**Matching a wanted bulk modulus among crystals with the cubic perovskite structure**

Which of 11 crystals with the cubic perovskite structure has a bulk modulus of 16.2 GPa, within 2.0 GPa? I calculated the bulk modulus with PBEsol in GPAW 26.7.0, one candidate at a time. Earlier calculations already give the formation energy of each candidate, and I have collected them in the table below.

| candidate | formation energy (eV/atom) |
|---|---|
| CsCaF3 | −3.472 |
| CsScBr3 | −1.790 |
| KPbBr3 | −1.290 |
| SrZrO3 | −3.341 |
| RbMnF3 | −2.467 |
| KPbCl3 | −1.443 |
| KMnF3 | −2.458 |
| CsSrI3 | −1.820 |
| CsMnF3 | −2.459 |
| LiSrH3 | −0.561 |
| CsSnI3 | −1.122 |

For crystals with the cubic perovskite structure, earlier results show a clear tendency: a higher formation energy mostly comes with a lower bulk modulus. I let this guide the choice. I started with CsCaF3, which gives 53.8 GPa. The result is above the target, so I picked RbMnF3, whose formation energy is higher at −2.467 eV/atom. It gives 70.5 GPa. The result for RbMnF3 moved away from the target, against the rule of thumb, so the formation energy is not all that counts. I carried on with the search. Since the value is too high, I chose KPbBr3, with a formation energy of −1.290 eV/atom, which is higher. The result is 21.6 GPa. By a straight line through the last two points, the target should lie at a formation energy near −1.160 eV/atom. I chose CsSnI3 (−1.122 eV/atom) and got 18.2 GPa. With this, the search is over: this crystal is the one I was after.